Setting the band gap of ZnS (P6_3mc) with the biaxial strain in the (0001) plane: a worked example

In this example we search for a value of the biaxial strain in the (0001) plane. At that value, the band gap of ZnS (P6_3mc) should be 2.12 eV, give or take 0.02 eV. We use LDA in SIESTA 5.4.2 for every run. Only the following settings can be chosen for a run: 0, +1.2, +2.4 and +3.6 %.

Our starting point is 0 %. There the calculation gives 2.41 eV.

The first run sat at one end of the range of settings, and its result came out too high. That leaves settings on one side only. The next run, at +1.2 %, gives 2.29 eV.

From the last two runs, a linear estimate gives about +2.9 %. The nearest available setting is +2.4 %. It yields 2.13 eV.

We have hit the target within the tolerance. The search is over.